We want the strain along [11-20] under uniaxial stress at which MoC (WC type) has a transverse strain of -0.32 %, give or take 0.03 %. To find it we run PBE calculations with VASP. Now, runs can be done at -1.5, -0.75, +0.75 and +1.5 %, but not at any other setting.

We start at -1.5 %, which gives 0.32 %. What we have so far is too high. Physics helps here: a crystal that is stretched in one direction usually shrinks across it. Following that, the next setting is +0.75 %, and it gives -0.16 %. A straight line through the last two runs reaches the target at about +1.50 %. The nearest setting we can use is +1.5 %, and it gives -0.33 %. That is within the tolerance of the target, so the search stops here.